### Finding a crystal with a set electron affinity among sheets that contain tellurium

Which of 12 sheets that contain tellurium has an electron affinity of 3.4 eV, within 0.1 eV? I calculate the electron affinity one candidate at a time with HSE06 in VASP. All calculations start from structures relaxed with r2SCAN.

For each candidate, the band gap is already known from earlier calculations:

```
candidate     band gap (eV)
Zr2TeSeS2             0.631
Bi2Sb4Te3Se6          1.119
CdBi2Te4              1.254
GaIn3Te4              1.992
Bi2Sb4Te9             1.075
TiPt2TeSe4S           0.746
W2Te3S                1.476
WMoTe3S               1.439
MnBi2Te4              1.345
Bi2Sb2Te4SeS          1.109
GaTe                  2.221
Bi5SbTe9              1.213
```

Guide for the choice: in earlier results for sheets that contain tellurium, crystals with a larger band gap have mostly had a smaller electron affinity.

My first run is for Bi2Sb4Te3Se6. The electron affinity is 4.7 eV. That is too high, so I turn to a crystal with a larger band gap: GaTe, at 2.221 eV. It gives 3.5 eV. This crystal fits the requirement. Search complete.